The question here is which of 12 crystals that contain lithium has a band gap of 5.9 eV, within 0.1 eV. The band gap is calculated with PBE0@PBE in GPAW, one candidate at a time. The structures used here come from an earlier relaxation with PBEsol, not with the method used for these values. The mean atomic mass of each candidate is already known and is listed below.

| candidate | structure | mean atomic mass (u) |
|---|---|---|
| Li2TaSbO6 | R3 | 41 |
| LiO | P6_3/mmc | 11 |
| Li4SiO4 | P-1 | 13 |
| Li2BiSbO6 | R3 | 44 |
| LiZnPS4 | I-4 | 33 |
| NaLiS | half-Heusler | 21 |
| LiClO4 | Cmcm | 18 |
| LiPN2 | I-42d | 16 |
| LiNbO3 | P6_3 | 30 |
| LiBiO3 | R3c | 53 |
| Li2H2SeO5 | P2_1 | 17 |
| Li2S | antifluorite | 15 |

The choice was guided by earlier results for crystals that contain lithium, where those with a higher mean atomic mass mostly had a smaller band gap.

First came Li2TaSbO6. Its band gap came out at 5.7 eV.

Since the result is below the target, I moved to a lower mean atomic mass and took LiNbO3 (30 u), which gave 5.8 eV.

With 5.8 eV, LiNbO3 meets the target of 5.9 eV. In all, this took two runs.